**Finding the biaxial strain in the (0001) plane that gives Sn2S3O12 (R-3) a chosen band gap**

The question was at which biaxial strain in the (0001) plane the band gap of Sn2S3O12 (R-3) reached 2.88 eV, within 0.01 eV. We answered it with rev-vdW-DF2 calculations in VASP. The available settings were -3, -2, -1 and 0 %. No others could be used.

A first run at 0 % came out at 2.76 eV.
The first run had used the setting at one end of the range. Its result was too low. Only settings on one side were left. The next was -1 %. It gave 2.80 eV.
The linear estimate from the last two runs was about -3.0 %. The nearest setting we could use was -3 %. There the value was 2.99 eV.
We drew a straight line through the last two results. It hit the target near -1.8 %. We ran the closest setting, -2 %, and got 2.89 eV.
This lay within the tolerance of the target, so we stopped.